Which pressure brings the lattice parameter a of PdTe2 (CdI2 type) to 4.0412 Å? We accept anything within 0.0020 Å. To find out, we run r2SCAN in the unnamed code. Nothing between the listed points is computed. The available settings are 0, 1, 2 and 3 GPa.

We start at 0 GPa. The result is 4.0684 Å. The value came out too high. What we know is that pressure usually shortens the lattice parameters. So 1 GPa is the sensible next step. It gives 4.0552 Å. Use the last two points for a linear estimate. That gives about 2.1 GPa. The available setting nearest to it is 2 GPa, with 4.0424 Å. That result falls inside the tolerance. The search ends here, with three runs in total.